Goal: the biaxial strain in its plane that brings the electron affinity of InBiBr6 (single layer) to 4.189 eV, within 0.007 eV. Each run is a calculation with PBEsol in GPAW. For reference, the settings that can be run are 0, +1.2, +2.4 and +4.8 %. Values in between cannot be computed directly.

At 0 % the result is 4.168 eV. The starting point was the extreme setting, and the value it produced was too low. Because no setting lies further out, the remaining candidates are all on one side. Running +2.4 % gives 4.226 eV.

A straight line through the last two runs reaches the target at about +0.9 %. The nearest available setting is +1.2 %, which gives 4.191 eV. With this result inside the tolerance, the search is complete after three runs.

Below is the full list of these runs, in the order in which they were run.

```
strain (%)  electron affinity (eV)
0                            4.168
2.4                          4.226
1.2                          4.191
```